### Matching a given minimum direct gap among crystals of space group R3m

Calculations with r2SCAN in VASP 6.6.1 are used to identify, among 15 crystals of space group R3m, a crystal with a minimum direct gap of 0.555 eV, within 0.100 eV. Candidates are taken one at a time. Known values of the mean atomic mass for all candidates are given in the table.

```
candidate   mean atomic mass (u)
NaYBr2Cl2                     57
Na3SbSeS3                     46
RbO3F                         30
Sc2CdO4                       38
B2SbP                         44
MgZn4SeS4                     49
ScInS2                        56
NaAsNCl                       37
CsGeCl3                       62
Al2In3As5                     77
ScZnGaO4                      35
AlInSbAs                      85
GaB4N5                        18
CdZnS2                        60
Zn4PbTe4Se                   106
```

In selecting candidates, use was made of the observation that crystals of space group R3m with a higher mean atomic mass mostly have a smaller minimum direct gap, according to earlier results. The first calculation, for Na3SbSeS3, yields a minimum direct gap of 2.133 eV. This result is too high, so a crystal with a higher mean atomic mass is taken next: AlInSbAs, with 85 u. It gives 0.406 eV. The straight line through the two latest results indicates a mean atomic mass of about 82 u. Among those left, Al2In3As5, at 77 u, is nearest. It yields 0.718 eV. The search ended without a result. On the evidence of the computed values and the rule that guided the selection, the sought crystal would have a mean atomic mass between 77 u and 85 u, but none of the remaining untried candidates falls within that range. The closest value obtained was that of AlInSbAs, at 0.406 eV.